### Finding the share of Na replaced by Ag that gives NaInS2 (R-3m) a wanted band gap

The aim is to find the share of Na replaced by Ag at which NaInS2 (R-3m) has a band gap of 1.9 eV, to within 0.1 eV. Runs are made with PW91 in FLEUR. The crystal structures were relaxed beforehand with PBEsol, a different method from the one used for these values. The available settings are 0, 33.3, 66.7 and 100 %. Runs at other values are not possible.

At 33.3 % the result is 0.9 eV.

The result lies below the target. To find the direction, a second point is calculated at 100 %. It gives 0.0 eV.

That moved away from the target. Going the other way, to 0 %, gives 1.9 eV.

That is close enough to the target 1.9 eV, and the search ends after three runs.